Among 12 films with (11-20) faces, we look for one with a work function of 4.294 eV, within 0.050 eV. Each candidate is calculated in turn, using PBEsol in GPAW. The mean nearest-neighbour distance of each candidate is known from earlier calculations and is listed below.

```
candidate        crystal structure                    film  mean nearest-neighbour distance (Å)
TiNbC2(11-20)                 R-3m                   7.7 Å                               2.1089
Li3Sc2(11-20)                    –  8 Å, Sc at the surface                               2.9838
SrSi2(11-20)             CdI2 type                   5.9 Å                               2.6982
AlAg(11-20)                   R-3m                   7.3 Å                               2.7167
SiPbC2(11-20)                  R3m                   8.5 Å                               1.9474
SrGe2(11-20)             CdI2 type                   8.2 Å                               2.7602
YSi2(11-20)                 P6/mmm                   6.1 Å                               2.5742
CdSnAsP(11-20)                 R3m                   6.4 Å                               2.5454
Mn2BiAs(11-20)               P-6m2                   3.8 Å                               2.4682
SiC2(11-20)                  P-3m1                   7.3 Å                               1.5960
LaAl2Ge2(11-20)              P-3m1                   6.4 Å                               2.6402
AlB2(11-20)                 P6/mmm                   9.0 Å                               1.9136
```

For films with (11-20) faces, previous results suggest that the work function is mostly smaller where the mean nearest-neighbour distance is larger. The choice is guided by this.

The first candidate is Li3Sc2(11-20), with a work function of 3.197 eV. To bring the value up, we pick TiNbC2(11-20), whose mean nearest-neighbour distance of 2.1089 Å is smaller. This yields 3.895 eV. From a straight line through the last two results, the target should lie at a mean nearest-neighbour distance of about 1.6088 Å. Among the remaining crystals, SiC2(11-20) is closest with 1.5960 Å. Its result is 4.900 eV. A linear estimate based on the last two results suggests a mean nearest-neighbour distance of about 1.9053 Å. We therefore calculate AlB2(11-20), whose mean nearest-neighbour distance of 1.9136 Å is the nearest remaining, and find 4.846 eV. The result lies above the target. We therefore move to SiPbC2(11-20), with a larger mean nearest-neighbour distance of 1.9474 Å, and obtain 4.626 eV. There is no match, then. According to both the search rule and the results in hand, the crystal we want ought to have a mean nearest-neighbour distance somewhere between 1.9474 Å and 2.1089 Å. None of the untried candidates lies between those values. Of everything computed, SiPbC2(11-20) came closest, at 4.626 eV.